# Finding the strain along [110] under uniaxial stress that gives BeSe (zinc blende) the wanted uniaxial stress

The question is at which strain along [110] under uniaxial stress the uniaxial stress of BeSe (zinc blende) comes to 3.011 GPa, within 0.300 GPa. It is settled by PBE calculations run in ABINIT. We can run at -2.4, -1.2, +1.2 and +2.4 %, nothing in between.

First run at +1.2 % gives 1.583 GPa. Next run: +2.4 %, chosen because the value is too low and more stretching needs more tensile stress. It gives 3.035 GPa. The search ends with this run, as the result lies within the tolerance. An interpolation between runs puts exactly 3.011 GPa at about +2.38 %.